We have 11 crystals of space group C2/m. We want one with a shear modulus of 59.46 GPa, give or take 6.00 GPa. Each candidate is calculated separately with PET-OMat-S in UPET. Before we start, let us look at what is known. Earlier calculations provide the mean nearest-neighbour distance of each candidate. The table lists them.

```
candidate   mean nearest-neighbour distance (Å)
VMn3O8                                     1.92
Pb4TeSeS2                                  3.06
Ta5MoC6                                    2.21
Mg6SbAsP2                                  2.62
Ni3Pd2                                     2.54
Ge6Te3Se2S                                 2.84
CoNi2Cu                                    2.48
Fe6Co4NiPt                                 2.47
Ta5CrC6                                    2.20
FeWB8                                      1.82
V3Cr2N5                                    2.03
```

The mean nearest-neighbour distance is a good guide here. For crystals of space group C2/m, earlier results show that a larger mean nearest-neighbour distance mostly means a lower shear modulus. We choose candidates with this in mind. The search starts at VMn3O8. There the shear modulus is 97.54 GPa. This result is too high. So we pick a crystal with a larger mean nearest-neighbour distance. We choose Ta5CrC6, whose mean nearest-neighbour distance is 2.20 Å. It gives 160.28 GPa. The result for Ta5CrC6 moved away from the target. This goes against the rule of thumb. So the mean nearest-neighbour distance is not all that counts. We continue the search. Since the result exceeds the target, we turn to a larger mean nearest-neighbour distance and take Ge6Te3Se2S, with 2.84 Å, which gives 31.76 GPa. By a straight line through the last two points, the target lies near 2.70 Å in mean nearest-neighbour distance. Mg6SbAsP2 (2.62 Å) is nearest and gives 30.24 GPa. The result for Mg6SbAsP2 is a surprise. It lies further from the target, although the mean nearest-neighbour distance suggested otherwise. The mean nearest-neighbour distance is not the only factor. The search continues. Since the value is below the target, Fe6Co4NiPt is chosen for its smaller mean nearest-neighbour distance of 2.47 Å. Its result is 54.27 GPa. So this crystal matches the target of 59.46 GPa. We can stop the search now.